The question was which of these 12 crystals of space group Pmmm that contain sulfur reaches a lattice parameter a of 4.248 Å, give or take 0.030 Å. I worked through them one by one with r2SCAN in VASP 6.6.1. For guidance I used the known mean atomic mass of each candidate, given in this table.

| candidate | mean atomic mass (u) |
|---|---|
| Zn2Cd2TeS3 | 72.42 |
| SiGeSn2S8 | 49.55 |
| Pb4TeSe2S | 143.30 |
| Sn4TeSe2S | 99.06 |
| ZrHf3S8 | 73.60 |
| PbSnS2 | 97.51 |
| MgSnS2 | 51.78 |
| Cd4TeSe2S | 95.91 |
| CdZnS2 | 60.48 |
| CdSnS2 | 73.81 |
| Na3InS2 | 41.32 |
| Cd2Ge2TeS3 | 74.23 |

Among crystals of space group Pmmm that contain sulfur, a higher mean atomic mass has mostly gone with a larger lattice parameter a in earlier results. I let that steer which candidate to try.

The first crystal I calculated was MgSnS2, which gave 3.828 Å. As the last result was too low, the search moved to a higher mean atomic mass and took Cd4TeSe2S (95.91 u), giving 4.022 Å. That was too low. I tried PbSnS2 next, with a mean atomic mass of 97.51 u, which is higher, and found 4.166 Å. Too low. Next I took Sn4TeSe2S, whose mean atomic mass is higher (99.06 u), and got 4.259 Å. So this is the crystal I was looking for, and I stopped after four runs.